The task is to find the strain along [0001] under uniaxial stress at which ZnO (wurtzite) has a density of 5.784 g/cm³, give or take 0.004 g/cm³. We use rigid-ion Morse in LAMMPS and try one setting after another. Only -1.5, 0, +1.5 and +3 % are available as settings for the runs, and any answer must be chosen from among them.

To get started, we calculate at 0 % and obtain 5.810 g/cm³. Since the result so far is too high and since stretching a crystal usually lowers its density, the sensible next step is +1.5 %. Running it gives 5.782 g/cm³. That result is close enough to the target, 5.784 g/cm³, and the search ends after two runs. Between the runs, the value would pass through exactly 5.784 g/cm³ at about +1.39 %, according to interpolation.